**Finding the pressure that gives NaAlBrN (R3m) a chosen lattice parameter a**

For NaAlBrN (R3m), we search for the pressure that brings the lattice parameter a to 3.741 Å, allowing a deviation of 0.006 Å. All runs use PBEsol in VASP. Only the following settings are available for runs: 0, 1, 2 and 3 GPa.

At 1 GPa, the starting point, the result is 3.813 Å. Because pressure usually shortens the lattice parameters, a result that is too high points toward 3 GPa. Running at 3 GPa, we obtain 3.739 Å. This result is close enough to the target of 3.741 Å, and we stop here after two runs. An interpolation between the runs places the exact value of 3.741 Å at about 2.95 GPa.